Finding the number of layers that gives SnO (Pmn2_1) a chosen electron affinity

The aim here is to find the number of layers that gives SnO (Pmn2_1) an electron affinity of 3.408 eV within 0.030 eV. All calculations were done with LDA in Quantum ESPRESSO 7.5. Before these calculations, I relaxed all structures with PBE+D3(BJ). Only 1, 2, 3 and 4 layers can be used as settings.

At 1 layer, the first calculation yields 3.145 eV. The value from the first run, taken at an end of the range, was too low. The settings left to try all lie on the same side of it. Of these, 2 layers is next, with a result of 3.423 eV. This is within the tolerance of the target, so I stopped the search here.